What pressure brings the band gap of CdSe (zinc blende) to 0.71 eV, within 0.01 eV? This was settled by calculations with PBE, using GPAW. Calculations are restricted to the settings 0, 2, 4, 6 and 8 GPa, and no others can be run.

A value of 0.50 eV was obtained from the first run, at 0 GPa. Since the first run already used an extreme setting and its value came out too low, the search could only continue in one direction. The next run was made at 4 GPa, which gave 0.65 eV. A straight line through the last two runs reaches the target at about 5.6 GPa. The nearest available setting, 6 GPa, was run next and gave 0.71 eV. This lies within the tolerance, and the search was stopped after three runs.